We search 11 crystals with the rock-salt structure for a volume per atom of 18.47 Å³, within 0.70 Å³. Candidates are calculated one by one with B3LYP in VASP. The table gives the known mean atomic mass of each candidate.

| candidate | mean atomic mass (u) |
|---|---|
| GaAs | 72 |
| PbS | 120 |
| MnO | 35 |
| BeTe | 68 |
| InP | 73 |
| ZrB | 51 |
| HfB | 95 |
| ScS | 39 |
| KBr | 60 |
| InTe | 121 |
| LiCl | 21 |

A guide for crystals with the rock-salt structure: when the mean atomic mass is higher, the volume per atom is mostly larger. Earlier results show this. We start with LiCl, which gives 17.29 Å³. Since the value is too low, the next candidate has a higher mean atomic mass. That is MnO, with 35 u. Its result is 11.38 Å³. The result for MnO went the wrong way. The mean atomic mass does not fully control the result. The search continues. Since the value is too low, the next candidate has a higher mean atomic mass. That is BeTe, with 68 u. Its result is 20.14 Å³. A linear estimate from the last two points gives a mean atomic mass of about 62 u. Of those left, KBr comes nearest, with 60 u. It gives 38.30 Å³. The rule of thumb failed for KBr. Its result is further from the target, so mean atomic mass is not the whole story. The search continues. Since the value is too high, the next candidate has a lower mean atomic mass. That is ScS, with 39 u. Its result is 18.19 Å³. This is the crystal we looked for.